We look for the pressure at which the lattice parameter c of SiBr4 (P2_1/c) reaches 9.77 Å, within 0.02 Å, and answer this with r2SCAN+D3(BJ) calculations in VASP. We restrict the search to 0, 0.5, 1 and 1.5 GPa, since the setup allows runs at these settings only.

At 1 GPa, the first calculation yields 9.81 Å. The current value is too high, and pressure usually shortens the lattice parameters. The next run therefore uses 1.5 GPa and returns 9.70 Å. Neither 1 GPa nor 1.5 GPa reaches the tolerance, although 9.77 Å lies between their results. The search therefore stops with 1 GPa as the nearest setting, giving 9.81 Å, and estimates by a straight line that the target falls at about 1.18 GPa.